Finding the share of In replaced by Ga that gives AlIn3O6 (R3) a chosen band gap

Our task is to find the share of In replaced by Ga at which AlIn3O6 (R3) has a band gap of 2.9 eV, within 0.1 eV. Calculations with LDA, run in VASP 6.6.1, will answer it. The choice is restricted to 0, 33.3, 66.7 and 100 %, since these are the only settings at which a run can be made.

Starting at 100 %, we find 3.6 eV. An extreme setting was used first, and it produced a value above what we want. The search can only go one way from there. The next run, with 33.3 %, gives 2.3 eV. A straight line through the last two runs reaches the target at about 64 %. The nearest setting available is 66.7 %, which gives 2.9 eV. This is within the tolerance, and the search ends here after three runs.

For reference, every run from the steps above is collected in the following table, in the order in which it was made.

```
share replaced (%)  band gap (eV)
100                           3.6
33.3                          2.3
66.7                          2.9
```